To find the pressure at which GeSiC2 (C2/m) has a volume per atom of 11.063 Å³ (within 0.020 Å³), I ran a series of PBE+D3 calculations with CP2K. The calculations can only be done at 0, 1.5, 3 and 6 GPa, not at values in between.

The search begins at 0 GPa, which gives 11.281 Å³. At this point the result is too high. We know that pressure lowers the volume per atom, so the search moves to 1.5 GPa, and that run gives 11.162 Å³. Following a linear estimate based on the last two runs, the target lies near 2.7 GPa. The nearest available choice, 3 GPa, gives 11.051 Å³. That meets the target within the tolerance, so we can stop here.